This memo reports a search among 14 crystals of the CsCl type for one with a mean nearest-neighbour distance of 2.47 Å, to within 0.04 Å. Candidates are calculated one after another with TPSS using VASP.

Each candidate's mean atomic mass is available beforehand, as listed here.

\begin{tabular}{lr}
\hline
candidate & mean atomic mass (u) \\
\hline
LiBi & 108 \\
AlNi & 43 \\
LiAg & 57 \\
BeAu & 103 \\
AlRu & 64 \\
NbRu & 97 \\
CsI & 130 \\
VMn & 53 \\
InAg & 111 \\
YRh & 96 \\
NaI & 75 \\
ZnCu & 64 \\
TaRu & 141 \\
TiAu & 122 \\
\hline
\end{tabular}

Guided by earlier results for crystals of the CsCl type, where a higher mean atomic mass mostly came with a larger mean nearest-neighbour distance, the search picks candidates accordingly.

First up is CsI, at 4.04 Å. Too high. Moving to a lower mean atomic mass, the next candidate is AlNi (43 u), which gives 2.49 Å. At 2.49 Å, AlNi satisfies the target in two runs.